Al3NiAg2 (P4/mmm): vary biaxial strain in the (001) plane until the strain normal to the plane is -1.4 % (tolerance 0.3 %). Calculated with PBE using VASP. Runs are available only at -1.5, -0.75, +0.75 and +1.5 %.

At -1.5 %: 3.0 %. The result is too high, and a crystal that is stretched in a plane usually gets thinner across it. That points to +0.75 %, which was run next and gives -1.5 %. The result is close enough to -1.4 %. Search ends. By interpolation, -1.4 % falls at roughly +0.700 %.